**Matching a target work function within films that contain aluminium**

Aim: among 11 films that contain aluminium, find one with a work function of 4.747 eV, within 0.060 eV. Candidates are calculated one by one with PBE in VASP 6.6.1.

The table lists the mean nearest-neighbour distance of each candidate, as known from earlier calculations.

| candidate | crystal structure | film | mean nearest-neighbour distance (Å) |
|---|---|---|---|
| Al3NiRhIr(110) | P4mm | 6.3 Å | 2.525 |
| LaAlGa(100) | – | 13 Å, Al at the surface | 2.847 |
| MgAl2(0001) | CdI2 type | 21.5 Å | 2.920 |
| Al2Cu(001) | C2/m | 18.0 Å | 2.620 |
| AlPt(001) | P2_13 | 7.4 Å | 2.546 |
| Al5Ag(100) | C2/m | 21.2 Å | 2.837 |
| Al2Ni(001) | Immm | 16.0 Å | 2.559 |
| TiAlAgRu(110) | F-43m | 6.6 Å | 2.628 |
| Ti3Al2Ga(001) | – | 14 Å, Al at the surface | 2.779 |
| SrAlGe(11-20) | P-6m2 | 4.3 Å | 2.748 |
| AlNi6Pt(111) | – | 8 Å, Al at the surface | 2.520 |

For films that contain aluminium, earlier results suggest that the work function is mostly smaller where the mean nearest-neighbour distance is larger, so the choice follows the mean nearest-neighbour distance. First candidate: AlPt(001), with a work function of 4.549 eV. To go up, the next choice is AlNi6Pt(111), whose mean nearest-neighbour distance of 2.520 Å is smaller. It gives 4.979 eV. This is too high. The next candidate should have a larger mean nearest-neighbour distance. Al3NiRhIr(110), at 2.525 Å, gives 4.850 eV. Search closed without a match. The results so far and the search rule place the wanted crystal at a mean nearest-neighbour distance between 2.525 Å and 2.546 Å, but none of the untried candidates falls in that range. The closest result was that of Al3NiRhIr(110), at 4.850 eV.